# Search over biaxial strain in the (001) plane for a given volume per atom of HfTiO4 (I-4m2)

The aim of this series of runs is to find the biaxial strain in the (001) plane at which the volume per atom of HfTiO4 (I-4m2) reaches 13.359 Å³, within 0.020 Å³. Each run is a PBE+U calculation in Quantum ESPRESSO 7.5. Runs can be carried out at -1, 0, +1 and +2 % and at no other settings.

Starting at 0 %, the value obtained is 13.151 Å³.
The result up to here was too low. Given that stretching a crystal usually gives it more volume, the appropriate next setting was +1 %, and it gave 13.258 Å³.
According to a linear estimate based on the last two runs, the target is reached at about +1.9 %. The nearest available setting is +2 %, where the result is 13.372 Å³.
The result falls within the tolerance around the target 13.359 Å³, which ended the search after three runs.